Screening of silicon-doped crystals for substitution energy

Among 11 silicon-doped crystals, a crystal is sought whose substitution energy equals 1.648 eV, within 0.200 eV. Each candidate is calculated in turn with PBEsol in VASP. Earlier calculations give the change in volume per atom of each candidate, as listed below.

\begin{tabular}{lrrr}
\hline
candidate & crystal structure & defect & change in volume (\%) \\
\hline
ScAlN2 & C2/m & Si-doped, +1\% biaxial strain in the (001) plane, cell of 32 atoms & -0.09 \\
ScAlO3 & R32 & Si-doped, cell of 40 atoms & -0.53 \\
PdGe & Pnma & Si-doped, cell of 32 atoms & -0.49 \\
ScGaN2 & P3m1 & Si-doped, cell of 36 atoms & -0.33 \\
ScNi2Sb & Heusler & Si-doped, cell of 32 atoms & -1.53 \\
LiBO2 & I-42d & Si-doped, cell of 32 atoms & 6.43 \\
AlGaAsP & P3m1 & Si-doped, cell of 32 atoms & -0.29 \\
AlN & rock salt & Si-doped, cell of 54 atoms & 0.64 \\
Al2PN & P3m1 & Si-doped, cell of 36 atoms & -0.01 \\
AlGaO3 & R3 & Si-doped, cell of 40 atoms & 1.18 \\
BiVO4 & I4\_1/amd & Si-doped, cell of 36 atoms & -2.00 \\
\hline
\end{tabular}

Earlier results for silicon-doped crystals show that those with a larger change in volume per atom mostly have a higher substitution energy, and this guides the choice.

Calculation begins with Si-doped ScGaN2, which gives -0.205 eV. This is too low, so a crystal with a larger change in volume per atom comes next: Si-doped AlGaO3, whose change in volume per atom is 1.18 %. It gives 3.069 eV. Joining the last two results by a straight line gives a change in volume per atom of roughly 0.52 % for the target. With a change in volume per atom of 0.64 %, Si-doped AlN is the closest of those left, and its result is 4.184 eV. Against expectation from the change in volume per atom, the value for Si-doped AlN lies further from the target. Other factors evidently play a part, and the search continues. A smaller change in volume per atom is needed after this high result, and Si-doped AlGaAsP, at -0.29 %, is calculated next, giving 1.206 eV. A linear estimate puts the target at a change in volume per atom of about -0.15 %. Of the remaining crystals, Si-doped ScAlN2 is nearest, at -0.09 %, and it yields 1.779 eV. In total five runs were needed to find the crystal that was looked for.